At which pressure does the volume per atom of KI (rock salt) attain 36.46 Å³, within a tolerance of 0.40 Å³? This question is addressed by PBEsol calculations in Quantum ESPRESSO. The set of settings at which runs were possible comprises 0, 1.5, 3 and 4.5 GPa and no others.

We begin at 4.5 GPa, which gives 34.63 Å³. The current value is too low. As pressure lowers the volume per atom, the appropriate next setting is 3 GPa, for which the calculation returned 36.48 Å³. The result agrees with the target of 36.46 Å³ within the tolerance, which concludes the search. From the interpolated results, exactly 36.46 Å³ corresponds to a setting of about 3.02 GPa.